For MgZn8CdSe10 (P3m1), the density depends on the biaxial strain in the (10-10) plane. The aim is to find the setting that gives 5.169 g/cm³ within a tolerance of 0.010 g/cm³, and r2SCAN calculations in VASP 6.6.1 are used for this. Calculations can be carried out at the following settings only: -1.5, 0, +1.5 and +3 %.

The first run, at 0 %, gives 5.085 g/cm³.

The next setting is fixed by the observation that stretching a crystal usually lowers its density. As the present value is too low, the run is made at -1.5 %. It gives 5.173 g/cm³. The result agrees with the target within the tolerance, so the search is stopped after two runs.